# Screening crystals that contain gallium for a target formation energy

Which of 12 crystals that contain gallium has a formation energy of -2.2094 eV/atom, within 0.0900 eV/atom? The formation energy is calculated with LDA in CP2K for one candidate at a time. Previously calculated volumes per atom of the candidates are as follows.

```json
[
  {"candidate": "AlGaIn2O6 (R3)", "volume per atom (Å³)": 10.7},
  {"candidate": "GaIn2Sb2As (I-4m2)", "volume per atom (Å³)": 29.7},
  {"candidate": "AlGaIn2AsN3 (Amm2)", "volume per atom (Å³)": 15.5},
  {"candidate": "Al2GaIn2P5 (Cm)", "volume per atom (Å³)": 21.7},
  {"candidate": "Ga2In3Sb5 (R3m)", "volume per atom (Å³)": 31.4},
  {"candidate": "ScAl2GaO6 (R3)", "volume per atom (Å³)": 9.3},
  {"candidate": "AlGa2InAs4 (I-42m)", "volume per atom (Å³)": 23.5},
  {"candidate": "GaSbTeSe2 (P3m1)", "volume per atom (Å³)": 24.8},
  {"candidate": "Ga4Te3Se3 (C2/m)", "volume per atom (Å³)": 23.2},
  {"candidate": "Ga2SiGeO7 (Cm)", "volume per atom (Å³)": 10.5},
  {"candidate": "Al2Ga2SbP3 (Pm)", "volume per atom (Å³)": 21.7},
  {"candidate": "AlGa2In3Sb4P2 (C2)", "volume per atom (Å³)": 27.7}
]
```

Earlier results for crystals that contain gallium show that those with a larger volume per atom mostly have a higher formation energy. This guides the choice of candidates.

Candidate 1, GaIn2Sb2As: formation energy -0.1406 eV/atom. Above target. AlGaIn2AsN3, whose volume per atom is smaller at 15.5 Å³, gives -0.2945 eV/atom. A candidate with a smaller volume per atom should bring the value down. The next one is ScAl2GaO6, whose volume per atom is 9.3 Å³, and it gives -3.1753 eV/atom. A straight line through the last two results puts the target at a volume per atom of about 11.4 Å³. Nearest among those left: AlGaIn2O6 (10.7 Å³), giving -2.2188 eV/atom. This crystal satisfies the search for -2.2094 eV/atom. Total: four runs.